Searching sheets that contain selenium for a given electron affinity

The search covers 16 sheets that contain selenium and seeks an electron affinity of 4.931 eV, within 0.070 eV. Each step is one HSE03 calculation in VASP. The crystal structures were relaxed beforehand with PBE.

Earlier calculations give the band gap of each candidate:

\begin{tabular}{lr}
\hline
candidate & band gap (eV) \\
\hline
InSe & 2.2 \\
Hf2Se3S & 1.2 \\
PtSnSe4 & 1.4 \\
Mo3Se2S4 & 1.9 \\
GeSe & 1.4 \\
Ga7InSe5S3 & 2.4 \\
SbAsTe2Se & 0.9 \\
In8Se5S3 & 2.1 \\
Ga2SeS & 2.7 \\
HfSeS & 1.2 \\
Ge2SeS & 1.7 \\
Sn2SeS & 1.5 \\
GaSe & 2.5 \\
HfSn3SeS7 & 1.3 \\
Ga2In6Se5S3 & 2.2 \\
HfPtSe4 & 0.7 \\
\hline
\end{tabular}

The choice uses a trend from earlier results for sheets that contain selenium: where the band gap is larger, the electron affinity is mostly smaller. The first candidate is GaSe. Its electron affinity comes out as 3.724 eV. The value falls short of the target, so the choice moves to a smaller band gap. PtSnSe4 (1.4 eV) gives 4.590 eV. By a straight line through the last two points, the target lies near a band gap of 1.0 eV. SbAsTe2Se, with 0.9 eV, comes closest and gives 4.254 eV. SbAsTe2Se moved the result away from the target, against the rule of thumb. So band gap is not all that counts. The search continues. Since the value is too low, the next candidate has a smaller band gap: HfPtSe4, with 0.7 eV. Result: 4.864 eV. That is the crystal we were looking for, found after four runs.